In this example we had 11 crystals of two elements and wanted to find one with a band gap of 0.9 eV, within 0.2 eV. We calculated the band gap with r2SCANh in VASP, one candidate at a time. We did not relax the structures in this step. They had already been relaxed with PBE. To guide the search, we used the mean atomic mass, which was already known for all candidates. The table below gives it.

<table>
<tr><th>candidate</th><th>mean atomic mass (u)</th></tr>
<tr><td>TiO2 (P4_2/mnm)</td><td>26.62</td></tr>
<tr><td>Si7Ge (P-43m)</td><td>33.65</td></tr>
<tr><td>Ta2O5 (Pmmn)</td><td>63.13</td></tr>
<tr><td>InP (zinc blende)</td><td>72.90</td></tr>
<tr><td>AlCl3 (R-3c)</td><td>33.33</td></tr>
<tr><td>SiO2 (P4_2/mnm)</td><td>20.03</td></tr>
<tr><td>ZrO2 (Pca2_1)</td><td>41.07</td></tr>
<tr><td>In2Te3 (Imm2)</td><td>122.49</td></tr>
<tr><td>SiO2 (P6_322)</td><td>20.03</td></tr>
<tr><td>SnO2 (P4_2/mnm)</td><td>50.24</td></tr>
<tr><td>GeO2 (P4_12_12)</td><td>34.88</td></tr>
</table>

Among crystals of two elements, a higher mean atomic mass had mostly gone together with a smaller band gap in earlier results. This pattern helped us decide which candidate to try. We began with InP and obtained a band gap of 1.4 eV. The last value was too high, so we looked for a higher mean atomic mass. With 122.49 u, In2Te3 fit, and it gave 1.0 eV. The value lay within the tolerance, so this crystal was the one, and the search was complete after two runs.